Choice of a crystal with a prescribed band gap from crystals that contain boron

To find which of 10 crystals that contain boron has a band gap of 6.74 eV within 0.30 eV, I calculated the candidates one by one using VASP at the evGW0@r2SCAN level. I took the structures from an earlier relaxation with HSE06. The candidates and their known mean atomic masses are as follows.

```
candidate	structure	mean atomic mass (u)
B2SbAs	Cm	54.6
Ga2BAs2P	Imm2	55.2
InB4Sb4P	I-4	67.6
Na2BH4ClO4	P4/nmm	13.4
GaBAsP	R3m	46.6
Mg3BN3	P4/mmm	18.0
ScGaB2O6	R-3	23.2
GaBAsP	Pmm2	46.6
ScInB2O6	R-3	27.7
Na4InBH8Cl2O8	P-4m2	17.7
```

In earlier results for crystals that contain boron, those with a higher mean atomic mass mostly had a smaller band gap. I relied on this when choosing the next candidate. A first calculation for B2SbAs gave 1.26 eV. To bring the value up, I chose ScGaB2O6, whose mean atomic mass is lower at 23.2 u. Its result was 8.09 eV. From the last two results, a linear estimate pointed to a mean atomic mass of about 29.4 u. Among the remaining candidates, ScInB2O6 was closest, with 27.7 u, and its result was 6.70 eV. This crystal is the one that was sought, and the search ended after three runs.